The target is an ionisation energy of 4.520 eV, within 0.080 eV. There are 10 films that contain gallium to choose from. Candidates are calculated one by one, using RPBE in SIESTA. The structures came from an earlier relaxation. That relaxation used PBEsol.

Earlier calculations give the band gap of each candidate. The table lists them.

<table>
<tr><th>candidate</th><th>crystal structure</th><th>film</th><th>band gap (eV)</th></tr>
<tr><td>LiGaTe2(11-20)</td><td>R3m</td><td>6.5 Å</td><td>1.1</td></tr>
<tr><td>AlGa3In2As6(10-10)</td><td>P31m</td><td>6.1 Å</td><td>0.9</td></tr>
<tr><td>Ga4InSb5(11-20)</td><td>R3m</td><td>8.8 Å</td><td>0.7</td></tr>
<tr><td>AlGa2SbAs2(100)</td><td>Imm2</td><td>8.3 Å</td><td>0.8</td></tr>
<tr><td>Ga2O3(100)</td><td>C2/m</td><td>17.9 Å</td><td>2.3</td></tr>
<tr><td>MgScGaO4(11-20)</td><td>R3m</td><td>6.6 Å</td><td>3.4</td></tr>
<tr><td>GaInAs2(11-20)</td><td>R3m</td><td>4.2 Å</td><td>1.8</td></tr>
<tr><td>GaInN2(100)</td><td>Pmn2_1</td><td>10.0 Å</td><td>1.0</td></tr>
<tr><td>AlGaO3(11-20)</td><td>R3c</td><td>4.9 Å</td><td>2.1</td></tr>
<tr><td>Ga3As2P(10-10)</td><td>P6_3mc</td><td>6.8 Å</td><td>1.3</td></tr>
</table>

Among films that contain gallium, a larger band gap mostly goes with a higher ionisation energy. Earlier results show this. We use it to pick the next candidate. First comes GaInAs2(11-20). Its result is 4.964 eV. The value is too high. The next crystal, Ga3As2P(10-10), has a smaller band gap: 1.3 eV. It gives 4.793 eV. This lies above the target. A smaller band gap should help. GaInN2(100) is taken next, with a band gap of 1.0 eV. The result is 5.160 eV. The result for GaInN2(100) moved away from the target. This goes against the rule of thumb. So the band gap is not all that counts. The search goes on. With the result too high, the search turns to a smaller band gap. Ga4InSb5(11-20), with 0.7 eV, gives 4.344 eV. The last two results define a straight line. That line meets the target at a band gap near 0.8 eV. So AlGa2SbAs2(100) is next, at 0.8 eV. It yields 4.559 eV. This crystal meets the target of 4.520 eV. The search is complete.